We are looking among 12 crystals that contain aluminium for one with a longitudinal speed of sound of 7.384 km/s, to within 0.200 km/s. Each candidate is calculated separately with SevenNet-0 in SevenNet. From earlier calculations we already know the mean nearest-neighbour distance of every candidate. Here they are:

```
candidate      structure  mean nearest-neighbour distance (Å)
Al4BAs5             Imm2                               2.3310
VMnAlB2             Amm2                               2.0189
CaAl2SnO6            R-3                               1.9628
AlGa2Sb3            P3m1                               2.6923
Al2TeSeS              Cc                               2.3817
Al3GaH12            R-3m                               1.7265
NaAlTe2             P3m1                               2.6894
AlRhMo              Pmmm                               2.5554
YSc2AlInN5          C2/m                               2.1889
Al2SnPbO6             R3                               1.9859
AlGa3Cd4As4S4        R3m                               2.4388
Al3InSn2O8            Cm                               1.9246
```

A useful guide for crystals that contain aluminium: in earlier results, a larger mean nearest-neighbour distance mostly came with a lower longitudinal speed of sound. We choose candidates with this in mind. Our first calculation is for AlRhMo: 5.232 km/s. Too low. The next candidate is YSc2AlInN5, with a smaller mean nearest-neighbour distance of 2.1889 Å, and it gives 7.519 km/s. That is close enough to 7.384 km/s, and this crystal is the one we were after.